Adjusting strain along [001] under uniaxial stress to reach a target mean nearest-neighbour distance in Al2NiRu (P4/mmm)

At which strain along [001] under uniaxial stress does the mean nearest-neighbour distance of Al2NiRu (P4/mmm) reach 2.5202 Å, within 0.0005 Å? Calculations with LDA in VASP 6.6.1 answer the question. Calculations are available only at 0, +1.2, +2.4 and +3.6 %.

The search begins at 0 %, which gives 2.5138 Å. The value found up to this point is too low. Stretching a crystal usually moves its atoms apart, so the search moves to +2.4 %, where the result is 2.5203 Å.

This meets the target of 2.5202 Å within the tolerance, which ends the search. By interpolation between the runs, the setting for exactly 2.5202 Å is about +2.36 %.